We want to find, among 15 crystals of space group Pm, one whose band gap is 2.44 eV to within 0.10 eV. Each candidate is calculated in turn with r2SCAN+rVV10 in VASP 6.6.1. The crystal structures had been relaxed beforehand with PBEsol. The candidates and their known mean atomic mass are these:

| candidate | mean atomic mass (u) |
|---|---|
| Al5GaSb6 | 78 |
| Ni2Pt2SiGe3 | 94 |
| Li6VPO8 | 16 |
| Al5GaP6 | 33 |
| ZrSi2N4 | 29 |
| Cs2Rb2IN | 96 |
| Al5GaAs6 | 55 |
| NiPd2IrGe4 | 94 |
| Zn2Pb2Te3S | 120 |
| Co2Pt2SiGe3 | 94 |
| Ru4Si3Ge | 70 |
| CoNi2PdGe4 | 72 |
| YSc4Al3N8 | 29 |
| ZrTi2Pb3O9 | 64 |
| AlGa2N3 | 35 |

In earlier results for crystals of space group Pm, the mean atomic mass and the band gap mostly move in opposite directions, those with a higher mean atomic mass having a smaller band gap. We follow this trend in choosing. The first candidate is Ni2Pt2SiGe3, and its band gap comes out as 0.00 eV. The value lies below the target, so the next candidate should have a lower mean atomic mass. We choose AlGa2N3 (35 u) and obtain 2.83 eV. The result is too high. Following the rule of thumb, we pick ZrTi2Pb3O9, which has a higher mean atomic mass of 64 u, and obtain 2.41 eV. That settles the search: this crystal is the one that was looked for.